Calculations with VASP at the PBE level were used to find the strain along [010] under uniaxial stress for which the minimum direct gap of Si2Ge3PbN8 (Pm) lies within 0.009 eV of 1.012 eV. Only a fixed set of settings could be run, namely -3.6, -2.4, -1.2 and 0 %.

I began at 0 %, which gave 1.199 eV.
Since the first result, taken at the outermost setting, was too high, only one direction was left to explore. The next run used -1.2 % and returned 1.150 eV.
The last two runs, joined by a straight line, point to about -4.6 %. I therefore calculated at -3.6 % and obtained 1.018 eV.
This falls within the tolerance, and the search was complete.